# Dependence of the minimum direct gap of Si3Ge (R3m) on the biaxial strain in the (0001) plane and search for a target value

Runs at different values of the biaxial strain in the (0001) plane were performed with PBEsol in GPAW 26.7.0 in order to bring the minimum direct gap of Si3Ge (R3m) to 0.590 eV, within 0.040 eV. The settings accessible to the calculations are restricted to -2, -1, 0, +1 and +2 %.

The search is started at 0 %, which yields 1.062 eV. The result exceeds the target. The direction of change cannot be inferred from one run alone, so a second run is made at +1 %. It gives 0.835 eV. The straight line through the two latest values crosses the target at roughly +2.1 %. Accordingly, +2 % is chosen as the nearest available setting, and 0.593 eV is obtained. The target value, 0.590 eV, is thus reached within the tolerance, and the search was stopped.